### Candidates for a given band gap among crystals that contain gallium

It is to be found which of 14 crystals that contain gallium reaches a band gap of 3.355 eV to within 0.100 eV. For this, PBE0@PBE calculations in GPAW are run on one candidate at a time. Before the values were calculated, the structures were relaxed with PBEsol.

The mean atomic mass of each candidate is already known and is listed below.

| candidate | mean atomic mass (u) |
|---|---|
| AlGaInN3 (Cc) | 42.3 |
| AlGa2InO6 (R3) | 37.7 |
| BaAlGaH2O3 (P-62c) | 35.5 |
| Al2GaInS6 (Pm) | 43.1 |
| Al5GaP6 (Cm) | 32.5 |
| YGaN2 (P-4m2) | 46.7 |
| AlGa2As3 (Cm) | 65.2 |
| Ga2O3 (C2/m) | 37.5 |
| AlGaIn2N4 (Pm) | 47.8 |
| Al2GaAsP2 (Imm2) | 43.4 |
| Li3AlGa2O6 (C2/m) | 23.6 |
| MgZnGa4O8 (F-43m) | 35.5 |
| GaP (zinc blende) | 50.3 |
| Y2GaN3 (R3) | 48.3 |

Earlier results for crystals that contain gallium show that those with a higher mean atomic mass mostly have a smaller band gap. This trend is used to guide the choice of candidates.

A first calculation was made for AlGa2InO6, giving 5.054 eV. The last result lies above the target, which points to a crystal with a higher mean atomic mass. Y2GaN3, at 48.3 u, produces 3.370 eV. This crystal is therefore taken to be the one sought, and the search is concluded after two runs.